This study addressed the biaxial strain in the (010) plane required for a density of 4.05 g/cm³ in AlGa3AsP3 (Cm), within 0.01 g/cm³. The density was calculated with PBEsol using SIESTA 5.4.2. Only the settings -1.5, 0, +1.5 and +3 % were available for the calculations.

A first calculation was performed at 0 % and yielded 3.96 g/cm³. It is known that stretching a crystal usually lowers its density. As the current value was too low, -1.5 % was tried next and yielded 4.05 g/cm³. The result was accordingly accepted as matching the target of 4.05 g/cm³, and the search was stopped.